We search for the pressure that brings the density of Si3N4 (Fd-3m) to 4.10 g/cm³, with a tolerance of 0.01 g/cm³. Each run uses PBE in GPAW. The choice of settings is limited to 0, 4, 8 and 16 GPa.

We start at 0 GPa and obtain 3.91 g/cm³.

The value so far is too low. Since pressure raises the density, the next run uses 8 GPa. It gives 4.01 g/cm³.

The last two runs define a line that meets the target near 15.2 GPa. Running at 16 GPa, the nearest setting, gives 4.11 g/cm³.

The deviation from the target of 4.10 g/cm³ is within the tolerance, so no further runs are needed.